Goal: a minimum direct gap of 1.818 eV (within 0.010 eV) for HfPbSO2 (P4/mmm), reached by changing the pressure. Calculations were done with HSE06@PBE in GPAW. Structure relaxation had been done in advance, with PBEsol. Calculations could be set up at 0, 2.5, 5, 7.5 and 10 GPa and at no other settings.

A first run was made at 0 GPa and gave 2.014 eV. After the first run at the end of the range gave too high a value, the only settings left were on one side of it. We ran 5 GPa next. The result was 1.912 eV. A straight line through the last two runs reached the target at about 9.6 GPa. The nearest available setting was 10 GPa, which gave 1.812 eV. This was close enough to 1.818 eV, which ended the search after three runs.